## Screening crystals of three elements by Young's modulus

Among 11 crystals of three elements, the one with a Young's modulus of 105.7 GPa, within 8.0 GPa, is sought. The Young's modulus is calculated for one candidate at a time, with LDA in SIESTA.

Values of volume per atom from earlier calculations are available for all candidates. They are shown here.

```
candidate,volume per atom (Å³)
AlIn2N3 (I-4m2),13.40
Zn3CdCl8 (R-3m),20.77
TaSnSe4 (P2/m),23.88
InCuO2 (P6_3/mmc),13.30
ScAlN2 (P4/mmm),9.71
HfTeSe (P3m1),25.67
Mg2SeS (Cm),24.05
MnNi2Sn (Heusler),12.75
B2SbAs (P-4m2),15.65
SnPbO2 (P4mm),17.90
SrAgO2 (P4/mmm),14.14
```

Among crystals of three elements, a larger volume per atom has mostly been found together with a lower Young's modulus. The choice of candidates is guided by this. The search begins with Zn3CdCl8. It gives 37.3 GPa. The value is too low. The next candidate, SnPbO2, has a smaller volume per atom (17.90 Å³). For it, 58.0 GPa is obtained. A straight line through the last two results puts the target at a volume per atom of about 11.29 Å³. Of the crystals left, MnNi2Sn comes nearest, with 12.75 Å³. It gives 105.7 GPa. The target of 105.7 GPa is met by this crystal. The search stops here.